The question is at what biaxial strain in the (111) plane the volume per atom of K2SiF6 (Fm-3m) equals 13.19 Å³, give or take 0.01 Å³. Each run is an LDA calculation in VASP. The available settings are -1, -0.5, 0, +0.5 and +1 %, and no others.

The first run, at −0.5 %, gives 13.04 Å³. We are too low at the moment. Since stretching a crystal usually gives it more volume, 0 % is the sensible next step. It comes out at 13.11 Å³. The linear estimate from the last two runs is about +0.57 %. The closest available setting is +0.5 %, and it gives 13.19 Å³. That is within the tolerance, so the search stops here.